Looking through crystals that contain selenium to match a required band gap

The question was which of 8 crystals that contain selenium would reach a band gap of 1.84 eV, to within 0.09 eV. To answer it, the band gap was calculated for one candidate after another with rVV10, using Quantum ESPRESSO 7.5. The crystal structures used here had been relaxed beforehand with PBEsol. The known mean atomic mass of the candidates is listed in the next table.

| candidate | structure | mean atomic mass (u) |
|---|---|---|
| Zn4Te3Se | P-4m2 | 90.4 |
| Li2HgSiTeSe3 | Cc | 75.9 |
| Sb4SeS | Pc | 99.7 |
| Ca4Te3Se | P-4m2 | 77.8 |
| MgSe | wurtzite | 51.6 |
| Li2HgSiTeSe3 | Cm | 75.9 |
| Be4Te3Se | P-4m2 | 62.2 |
| Bi4SeS | Pc | 157.8 |

Among crystals that contain selenium, a higher mean atomic mass had mostly come with a smaller band gap in earlier results, so this trend was followed when picking candidates.

For the first candidate, Sb4SeS, the band gap was 0.00 eV. Since the result was below the target, I moved to a lower mean atomic mass and took Be4Te3Se (62.2 u). This gave 1.79 eV. This crystal was therefore the one sought, found after two runs.